Target formation energy within crystals of space group P4_2/nmc that contain boron

The search covers 10 crystals of space group P4_2/nmc that contain boron. Its aim is a formation energy of -0.513 eV/atom, within 0.003 eV/atom. Each step is one calculation with PBE in VASP. The following table shows the volume per atom for each candidate. The values come from earlier calculations.

| candidate | volume per atom (Å³) |
|---|---|
| YNi4B4 | 9.94 |
| ErCo4B4 | 9.61 |
| ErFe4B4 | 9.67 |
| DyNi4B4 | 9.92 |
| YCo4B4 | 9.70 |
| HoCo4B4 | 9.65 |
| TmCo4B4 | 9.58 |
| DyCo4B4 | 9.69 |
| TbCo4B4 | 9.73 |
| LuCo4B4 | 9.51 |

Among crystals of space group P4_2/nmc that contain boron, a larger volume per atom mostly goes with a higher formation energy. This rule comes from earlier results. It is used to pick the next candidate. Candidate one is DyNi4B4. The calculated value is -0.444 eV/atom. This is above the target. The next candidate should have a smaller volume per atom. The choice is HoCo4B4 (9.65 Å³), which gives -0.514 eV/atom. This is the crystal sought. The search stops after two runs.